To find an effective electron mass of 0.251 mₑ, within 0.040 mₑ, among 11 crystals that contain germanium, we evaluate the candidates one at a time with r2SCAN in GPAW. Previous calculations fix the band gap of every candidate. The table below gathers these results.

| candidate | band gap (eV) |
|---|---|
| Si3Ge2SnN8 (Pm) | 3.1 |
| Ge2PbTe2Se (P3m1) | 0.8 |
| Si4GeSn (C222_1) | 0.6 |
| TlGeI3 (R3m) | 1.1 |
| Cs3CuGe4 (Pmmn) | 1.1 |
| Li4SiGeS6 (P1) | 3.0 |
| ZrTi2GeO8 (Cm) | 3.0 |
| Zn2GeSnN4 (Pc) | 1.3 |
| Li2GeS3 (Cmc2_1) | 2.8 |
| CaGeN2 (R-3m) | 1.2 |
| TiGe2SnO6 (Fm-3m) | 2.2 |

Earlier results for crystals that contain germanium show that those with a larger band gap mostly have a larger effective electron mass, and this guides the choice of the next candidate.

We begin with Cs3CuGe4 and obtain 0.625 mₑ. The value lies above the target, and Si4GeSn, with a smaller band gap of 0.6 eV, comes next. The calculation yields 0.271 mₑ. The search ends with Si4GeSn, whose value of 0.271 mₑ meets the target after two runs.